The aim is to find the pressure at which Cd (hcp) has a change in volume per atom of -2.5 % (tolerance 0.2 %). Calculations were run with LDA in CP2K 2026.2. The available settings are limited to 1, 2, 3 and 4 GPa.

A first calculation at 3 GPa returns -3.7 %. This is too low, and a single run does not show which direction to take, so a second run is made at 1 GPa. It gives -1.3 %. On a straight-line estimate the target falls at about 2.0 GPa, so the next run is at the nearest setting, 2 GPa. It gives -2.6 %. This meets the target within the tolerance, and the search finished after three runs.